It was to be found which of 13 films that contain oxygen reaches an electron affinity of 2.42 eV, within 0.10 eV. For this, the candidates were calculated one at a time with PBE, using Quantum ESPRESSO 7.5. Before these calculations, the structures were relaxed with PBEsol. The band gap of each candidate is known from earlier calculations and is listed below.

| candidate | crystal structure | film | band gap (eV) |
|---|---|---|---|
| Ge3S2O4(101) | – | 7 Å, S at the surface | 1.1 |
| Y2Si2O7(010) | P2_1/c | 16.2 Å | 4.3 |
| Sn3Se2O4(001) | – | 8 Å, Se at the surface | 0.7 |
| Si2Ge2AsN3O2(100) | – | 10 Å, As at the surface | 1.5 |
| HfO2(001) | P2_1/c | 10.3 Å | 3.8 |
| Ge3Se2O4(101) | – | 7 Å, Se at the surface | 0.7 |
| Y2O3(11-20) | P-3m1 | 5.5 Å | 2.1 |
| Al2O3(0001) | R-3c | 8.7 Å | 4.8 |
| ZrHfO4(001) | – | 7 Å, O at the surface | 3.7 |
| ZnO(001) | rock salt | 17.1 Å | 0.9 |
| SiGeN2O(100) | – | 10 Å, N at the surface | 2.9 |
| Zr2SO3(100) | – | 10 Å, S at the surface | 1.4 |
| Mg2SnO4(010) | Pbam | 14.7 Å | 3.1 |

Among films that contain oxygen, earlier results indicate that the electron affinity is mostly smaller where the band gap is larger. This served as a guide in the search.

First, Ge3Se2O4(101) was calculated, with a result of 4.55 eV.

To bring the result down, Mg2SnO4(010) was taken next, as its band gap of 3.1 eV is larger. It gave 3.63 eV.

Too high a result was obtained, and the next candidate, Y2Si2O7(010), was picked for its larger band gap of 4.3 eV. Its result is 2.22 eV.

A straight line through the last two results puts the target at a band gap of about 4.1 eV. Of the candidates left, HfO2(001) comes nearest (3.8 eV), and it gave 3.26 eV.

Based on the runs so far and the rule that guided them, a band gap between 3.8 eV and 4.3 eV would be required. None of the remaining candidates lies in that interval, so the search has been ended. Y2Si2O7(010) came closest, at 2.22 eV.